The biaxial strain in the (0001) plane required for a target density in TiNbAlC (P-3m1)

We sought the biaxial strain in the (0001) plane at which the density of TiNbAlC (P-3m1) reaches 5.303 g/cm³ within 0.008 g/cm³, using PET-MAD-S 1.6 calculations in UPET 0.3.1. Calculations are available only at the following settings: -0.75, 0, +0.75 and +1.5 %.

The first run, at 0 %, gives 5.245 g/cm³.

Because stretching a crystal usually lowers its density, a value that is too low indicates on which side the target lies. The next run was therefore made at -0.75 % and yielded 5.299 g/cm³.

The tolerance is thus satisfied, and the search terminates after two runs.